The share of Ge replaced by Si is sought at which VMoGe4 (Cmme) has a shear modulus of 111.1 GPa within 1.0 GPa. Each run is a PET-OMat-S calculation in UPET. The choice of setting is restricted to 0, 25, 50, 87.5 and 100 %.

Starting at 25 % gives 117.1 GPa. Too high. One run gives no direction, so a second is made at 50 %: 124.8 GPa. A straight line through the last two runs reaches the target at about 6 %. The nearest available setting, 0 %, gives 110.6 GPa. The target 111.1 GPa is met within the tolerance, which ends the search after three runs.

All runs described above, in order of execution:

```
share replaced (%),shear modulus (GPa)
25,117.1
50,124.8
0,110.6
```